Using MACE-MPA-0 in MACE, we search for the strain along [010] under uniaxial stress that brings the volume per atom of NaGe2N3 (Cmc2_1) to 12.531 Å³, accepting any result within 0.009 Å³. The setup allows runs at -2.25, -1.5, -0.75 and 0 % only, and nothing in between.

Our first calculation was done at 0 %. It gives 12.599 Å³. Our current value was too high. Physics helps here: stretching a crystal usually gives it more volume. That fixes the side of the next setting, -1.5 %, and the run there gave 12.508 Å³. We now know the target falls between -1.5 % and 0 %. The run at -0.75 %, inside that range, gives 12.553 Å³. Settings -1.5 % and -0.75 % sit next to each other and their results enclose the target of 12.531 Å³. Neither is close enough to count. The nearer one is -0.75 %, which gave 12.553 Å³. Drawing a straight line between the two results, the target would be met at roughly -1.12 %.